This brief records a search among 10 films that contain zinc for an ionisation energy of 5.066 eV (tolerance 0.030 eV). Each candidate is calculated in turn with GPAW at the LDA level. The band gap of each candidate is known from earlier calculations and is listed below.

| candidate | crystal structure | film | band gap (eV) |
|---|---|---|---|
| Zn2Ge2As3P(110) | – | 8 Å, P at the surface | 0.4 |
| ZnSe(110) | zinc blende | 7.9 Å | 1.9 |
| ZnSnO3(001) | C2/m | 5.8 Å | 2.0 |
| ZnGeAs2(110) | I-42d | 4.0 Å | 1.0 |
| ZnSnSb2(110) | I-42d | 4.4 Å | 0.4 |
| ZnGeN2(100) | Pna2_1 | 8.1 Å | 1.1 |
| ZnHg2Te3(010) | – | 13 Å, Te at the surface | 0.6 |
| ZnTe(110) | zinc blende | 10.6 Å | 1.7 |
| MgZnO2(010) | Cm | 4.9 Å | 2.1 |
| ZnHgTeSe(11-20) | R3m | 8.5 Å | 1.1 |

For films that contain zinc, previous results indicate that the ionisation energy is mostly higher where the band gap is larger. The choice of candidates is guided accordingly.

The search starts with ZnGeAs2(110), and the result is 5.536 eV. Since the value exceeds the target, the next candidate has a smaller band gap. This is ZnHg2Te3(010) (0.6 eV), which yields 5.057 eV. This is the crystal that was sought, and the search ends here.